Matching a required formation energy within crystals that contain bismuth

Sought: one of 11 crystals that contain bismuth with a formation energy of -2.287 eV/atom, within 0.070 eV/atom. Candidates are calculated one at a time with PBE in VASP. Known mean atomic mass of the candidates:

```json
[
  {"candidate": "VMn2BiO7", "structure": "Cm", "mean atomic mass (u)": 43.8},
  {"candidate": "Y4Pd4SiBi", "structure": "P4/m", "mean atomic mass (u)": 101.8},
  {"candidate": "Sr2Ag2BiAs", "structure": "P-6m2", "mean atomic mass (u)": 112.5},
  {"candidate": "Cs2AgBiCl6", "structure": "Fm-3m", "mean atomic mass (u)": 79.5},
  {"candidate": "Ni5BiAs", "structure": "Fd-3m", "mean atomic mass (u)": 82.5},
  {"candidate": "VAl2BiO6", "structure": "R3", "mean atomic mass (u)": 41.0},
  {"candidate": "NiBi", "structure": "NiAs type", "mean atomic mass (u)": 133.8},
  {"candidate": "ScAlBi2", "structure": "R-3m", "mean atomic mass (u)": 122.5},
  {"candidate": "Na2AgBi3S6", "structure": "C2/m", "mean atomic mass (u)": 81.1},
  {"candidate": "BaCo2BiSb", "structure": "P4/nmm", "mean atomic mass (u)": 117.2},
  {"candidate": "AlGa2Bi2N", "structure": "I-4m2", "mean atomic mass (u)": 99.7}
]
```

Earlier results for crystals that contain bismuth show that a higher mean atomic mass mostly goes with a higher formation energy. This guides the choice of candidates.

NiBi is calculated first and gives -0.026 eV/atom. Too high. Next is a crystal with a lower mean atomic mass: VMn2BiO7, at 43.8 u. It gives -1.765 eV/atom. This is too high, so the next candidate has a lower mean atomic mass: VAl2BiO6, with 41.0 u. It gives -2.247 eV/atom. The result is within the tolerance. This crystal is the one sought, found after three runs.